### Finding a crystal with a chosen band gap among crystals of space group Fm-3m

Which of 10 crystals of space group Fm-3m has a band gap of 3.133 eV, within 0.100 eV? We calculate the band gap with vdW-DF-C09 in SIESTA, one candidate at a time.

The table below gives the mean nearest-neighbour distance for each candidate, taken from earlier calculations.

```
candidate   mean nearest-neighbour distance (Å)
CaSnF6                                     2.02
Cd7Ag                                      3.04
Sr2TiSnO6                                  2.13
Sr2HfTiO6                                  2.14
Cs2ScAgCl6                                 2.71
Cs2AgBiCl6                                 2.88
Ca2TiSnO6                                  2.11
Ba2TiSnO6                                  2.16
Cs2MnTlF6                                  2.26
ScTaPb2O6                                  2.17
```

We can use what earlier results tell us about crystals of space group Fm-3m. In these, the ones with a larger mean nearest-neighbour distance mostly have a smaller band gap, and this steers the search.

Our first calculation is for Cs2MnTlF6, with a result of 0.000 eV. Too low. The next candidate should have a smaller mean nearest-neighbour distance, so we pick CaSnF6, with 2.02 Å, and get 5.159 eV. Joining the last two results with a straight line points to a mean nearest-neighbour distance of about 2.11 Å. Among the remaining crystals, Ca2TiSnO6 is closest with 2.11 Å. It yields 3.241 eV. From a straight line through the previous two results, the target should sit at a mean nearest-neighbour distance near 2.12 Å. The best match left is Sr2TiSnO6, whose mean nearest-neighbour distance is 2.13 Å, and it gives 3.098 eV. With that, this crystal meets the target of 3.133 eV, and no further candidates need checking.